**Screening crystals of two elements for a prescribed elastic constant C44**

Which of the 10 crystals of two elements has an elastic constant C44 of 48.1 GPa? A result within 2.0 GPa is accepted, and the elastic constant C44 is obtained for each candidate separately from SevenNet-0 calculations in SevenNet. The volume per atom of each candidate is known from earlier calculations and is listed in the table below.

| candidate | structure | volume per atom (Å³) |
|---|---|---|
| In2Co | I4/mcm | 19.118 |
| Nb3Co | Pm-3n | 16.360 |
| Mn5Al2 | R-3m | 11.873 |
| GdCu | CsCl type | 21.601 |
| SrCl2 | fluorite | 29.212 |
| LiHf5 | P-62m | 21.029 |
| FePt3 | Cu3Au type | 14.622 |
| Mg3In | Cu3Au type | 22.839 |
| Nb2Au3 | I4/mmm | 17.912 |
| MoC | rock salt | 10.494 |

The selection is guided by earlier results for crystals of two elements, in which a larger volume per atom mostly accompanies a lower elastic constant C44. The search is begun with LiHf5, for which 17.3 GPa is obtained. Since the result falls short of the target, the next candidate should have a smaller volume per atom. FePt3 is chosen (14.622 Å³), and 79.2 GPa is obtained. Drawing a straight line through the two most recent results places the target near a volume per atom of 17.841 Å³. The candidate closest to this is Nb2Au3 (17.912 Å³), which yields 48.5 GPa. This result is within the tolerance of the target, so the search among the crystals is complete.